## Screening crystals that contain zinc for a given effective electron mass

Among 11 crystals that contain zinc, which one has an effective electron mass of 0.05 mₑ, within 0.01 mₑ? AM05 calculations in Quantum ESPRESSO are run for one candidate at a time. From earlier calculations, the candidates have the following values of band gap.

| candidate | band gap (eV) |
|---|---|
| ZnS (wurtzite) | 2.196 |
| KZnSb (P-6m2) | 0.509 |
| Zn2TeSe (P-4m2) | 0.953 |
| MgZn2BeTe4 (P3m1) | 1.690 |
| ZnBeS2 (P3m1) | 3.014 |
| CaZn2O3 (I-4m2) | 1.503 |
| ZnCd2Te3 (I-4m2) | 0.777 |
| ZnBeTe2 (P3m1) | 1.672 |
| KZnAs (P-6m2) | 0.327 |
| ZnSiN2 (P3m1) | 0.731 |
| KZnP (P-6m2) | 0.889 |

Earlier results for crystals that contain zinc show that a larger band gap mostly goes with a larger effective electron mass. This guides the choice.

First candidate: ZnBeS2, with 0.46 mₑ. Too high, so the search moves to a smaller band gap. KZnSb has 0.509 eV and gives 0.05 mₑ. This is the crystal searched for. The search ends.